Search over biaxial strain in the (001) plane for GaCo (CsCl type). Target Fermi velocity: 3.359 ×10⁵ m/s ± 0.080 ×10⁵ m/s. Method r2SCAN, program VASP. Only -4.5, -3, -1.5 and 0 % are open for calculation.

The starting run, at -1.5 %, yields 2.929 ×10⁵ m/s.

Result too low, direction unknown. At 0 %: 2.648 ×10⁵ m/s.

A straight line through the last two runs reaches the target near -3.8 %. Nearest available setting -4.5 % gives 4.154 ×10⁵ m/s.

The results at -4.5 % and -1.5 % lie on either side of the target. -3 % gives 3.393 ×10⁵ m/s.

This result is close enough to 3.359 ×10⁵ m/s, and the search ends.